# Which of the crystals that contain sulfur has the wanted Debye temperature

Of 11 crystals that contain sulfur, I want the one whose Debye temperature is 224.8 K, within 10.0 K. Calculations with PBEsol in Quantum ESPRESSO 7.5 are done for one candidate at a time.

The following table gives the known mean atomic mass for every candidate.

| candidate | structure | mean atomic mass (u) |
|---|---|---|
| Ba3SeS2 | P-3m1 | 93 |
| ZnBeS2 | I-42d | 35 |
| YPb3S4 | Pm-3m | 105 |
| Cd2TeS | P-4m2 | 96 |
| Mg3Se2S | I-4m2 | 44 |
| CdS | NiAs type | 72 |
| Be4Te3S | P-43m | 56 |
| Be4TeS3 | P-43m | 32 |
| LaSc2S4I | P4/mmm | 60 |
| Al2CS | I-42d | 25 |
| AlAgS2 | I-42d | 50 |

Among crystals that contain sulfur, the mean atomic mass and the Debye temperature have mostly moved in opposite directions in earlier results: where the mean atomic mass is higher, the Debye temperature is usually lower. The search uses this as a guide.

The calculation for AlAgS2, the first candidate, gives 281.1 K. The result is above the target. I turn to a crystal with a higher mean atomic mass, LaSc2S4I (60 u), which gives 224.8 K. So this is the crystal that fits the target of 224.8 K. The search ends after two runs.